Setting the share of As replaced by P to reach a target maximum zone-centre vibration frequency in Ga7Sb3As4 (R3)

At which share of As replaced by P does the maximum zone-centre vibration frequency of Ga7Sb3As4 (R3) come to 343.3 cm⁻¹, within 2.0 cm⁻¹? We answered this with PBE calculations in the unnamed plane-wave code. Only 0, 25, 50, 75 and 100 % are available as settings for the runs.

The first run, at 75 %, gives 335.9 cm⁻¹.

The value falls short of the target. A second run at 100 % gives 342.0 cm⁻¹. This lies within the tolerance, which ends the search after two runs.